Let's find which share of O replaced by N brings the maximum gap near the Fermi level of YNbO4 (C2/c) to 5.64 eV, within 0.20 eV. The calculations use HSE06@PBE in GPAW 26.7.0. The structures weren't relaxed again. They had been relaxed with r2SCAN before. We can only run the calculation at a fixed set of settings, namely 0, 3.12, 6.25 and 12.5 %.

We start at 6.25 % and get 2.77 eV.

The result is too low. To find out which direction helps, we make a second run at 3.12 %, which comes out at 2.79 eV.

That step went the right way, but not far enough, so we go further, to 0 %. It gives 5.65 eV.

That is within the tolerance, so the search ends here, after three runs.

The table below gathers the runs we just walked through, listed in the order they were done.

```
share replaced (%)  max. gap near the Fermi level (eV)
6.25                                              2.77
3.12                                              2.79
0                                                 5.65
```